We search 14 crystals that contain caesium for an electronic permittivity of 5.57 within 0.07, running PBEsol in VASP on one candidate after another. For each candidate, the band gap is known from earlier calculations and appears in the following table.

| candidate | structure | band gap (eV) |
|---|---|---|
| Cs2RbI3 | I4/mmm | 3.824 |
| Cs2HgS2 | Pbam | 2.229 |
| Cs2LaAgCl6 | Fm-3m | 3.595 |
| Cs4Br3Cl | Im-3m | 4.543 |
| Cs2NaAlCl6 | Fm-3m | 4.108 |
| CsInSe2 | I4/mcm | 1.705 |
| Cs5RbO6 | Imm2 | 1.717 |
| Cs2GeF6 | P-3m1 | 6.119 |
| CsTlF2 | P4/mmm | 2.923 |
| Cs2SnBr2Cl4 | I4/mmm | 1.960 |
| Cs2NaYBr6 | Fm-3m | 4.167 |
| Cs2BrCl | P4/mmm | 4.664 |
| CsAsF6 | R-3 | 5.362 |
| Cs2ZrCl6 | Fm-3m | 3.632 |

Among crystals that contain caesium, those with a larger band gap mostly have a lower electronic permittivity, according to earlier results. We use this to choose the next candidate.

First, Cs2RbI3 yields 2.87. Too low. The next choice is Cs5RbO6, with a smaller band gap of 1.717 eV, and it returns 3.21. Below target. Next comes CsInSe2, with a smaller band gap (1.705 eV), and the result is 5.61. That value meets the target, which identifies this crystal and ends the search.